**A target maximum zone-centre phonon frequency without LO shift among crystals of space group I4_1/a that contain oxygen**

The task is to find, among 10 crystals of space group I4_1/a that contain oxygen, a crystal with a maximum zone-centre phonon frequency without LO shift of 895 cm⁻¹, to within 6 cm⁻¹. Each candidate is calculated separately with PBEsol in the unnamed code. We start from values found in earlier calculations. The following table gives the volume per atom for each candidate.

\begin{tabular}{lr}
\hline
candidate & volume per atom (Å³) \\
\hline
ScVO4 & 10.28 \\
ScNbO4 & 10.73 \\
LaNbO4 & 13.82 \\
CaWO4 & 12.79 \\
YNbO4 & 12.13 \\
MoPbO4 & 14.71 \\
BaMoO4 & 16.36 \\
SrWO4 & 14.41 \\
ZrGeO4 & 10.40 \\
NbO2 & 11.60 \\
\hline
\end{tabular}

Earlier results for crystals of space group I4_1/a that contain oxygen show that those with a larger volume per atom mostly have a higher maximum zone-centre phonon frequency without LO shift. We use this to guide the choice. We begin with ZrGeO4. Its maximum zone-centre phonon frequency without LO shift comes out as 766 cm⁻¹. Too low. To bring the value up, we move to a larger volume per atom. The next candidate is MoPbO4 with 14.71 Å³, and it gives 867 cm⁻¹. Drawing a straight line through the last two results, we expect the target near a volume per atom of 15.90 Å³. The closest remaining candidate is BaMoO4 at 16.36 Å³, and it gives 892 cm⁻¹. The result lies within the tolerance, so we have found the crystal we wanted after three runs.